Calculations with MACE-MPA-0 in MACE are used to track down the biaxial strain in the (001) plane at which the volume per atom of GeSe (rock salt) comes to 23.9 Å³, allowing a margin of 0.1 Å³. Because runs can only be performed at -1.5, 0, +1.5 and +3 %, the question comes down to choosing among these settings.

At 0 %, the opening run comes out at 22.7 Å³. So far the result is too low. Physics offers a guide here: stretching a crystal usually gives it more volume. Following that hint, the next run uses +1.5 % and yields 23.3 Å³. A linear estimate from the last two runs points to roughly +3.0 %, so the next run uses the nearest available setting, +3 %, and yields 23.9 Å³. The result sits close enough to the target to count as a hit, and the search finishes after three runs.